Unnamed-code calculations with r2SCAN+rVV10 guide the search. The target is a minimum optical phonon frequency of 293.57 cm⁻¹ for MgSiO3 (R-3), within 1.00 cm⁻¹. We vary the strain along [0001] under uniaxial stress. Our data set gives results at -2, -1, 0, +1 and +2 % only.

We begin with +2 %. This gives 278.72 cm⁻¹. With the first run placed at the extreme end of the range and its result too low, the search could only move in one direction. 0 % was therefore tried next, giving 293.47 cm⁻¹. This meets the target of 293.57 cm⁻¹. The search ends.